Our goal is a longitudinal speed of sound of 4.948 km/s, within 0.030 km/s, among 10 crystals of space group R3m. We run GFN1-xTB in tblite 0.8.0 on one candidate at a time.

From earlier calculations we already know the volume per atom of every candidate. The values are collected here:

```json
[
  {"candidate": "Ga7As3P4", "volume per atom (Å³)": 23.1},
  {"candidate": "In5P4N", "volume per atom (Å³)": 24.8},
  {"candidate": "Ga2AsP", "volume per atom (Å³)": 23.2},
  {"candidate": "Ga5As2P3", "volume per atom (Å³)": 23.0},
  {"candidate": "Si3Ge5Sn2", "volume per atom (Å³)": 25.1},
  {"candidate": "Ge4Sn", "volume per atom (Å³)": 25.9},
  {"candidate": "Al3Ga2As5", "volume per atom (Å³)": 22.6},
  {"candidate": "Ga5SbAs3P", "volume per atom (Å³)": 24.7},
  {"candidate": "In7As3P4", "volume per atom (Å³)": 27.1},
  {"candidate": "Al7As3P4", "volume per atom (Å³)": 21.5}
]
```

For crystals of space group R3m, earlier results suggest that the volume per atom and the longitudinal speed of sound move in opposite directions: a larger volume per atom mostly means a lower longitudinal speed of sound. The choice of candidate follows this rule.

The search begins with Al7As3P4. Its longitudinal speed of sound is 6.195 km/s. Too high. We pick Si3Ge5Sn2, whose volume per atom is larger at 25.1 Å³, and obtain 4.874 km/s. Drawing a straight line through the last two points, we expect the target near a volume per atom of 24.9 Å³. We pick In5P4N (24.8 Å³), the nearest remaining, and get 4.533 km/s. The result for In5P4N breaks the rule of thumb, a reminder that the volume per atom is not the only factor. The search continues. To bring the result up, we choose Ga7As3P4, whose volume per atom of 23.1 Å³ is smaller. Its result is 5.063 km/s. A straight line through the last two results puts the target at a volume per atom of about 23.5 Å³. Among the remaining candidates, Ga2AsP comes nearest (23.2 Å³), and it gives 4.949 km/s. Its value is close enough to 4.948 km/s, which makes it the crystal we wanted. The search took five runs.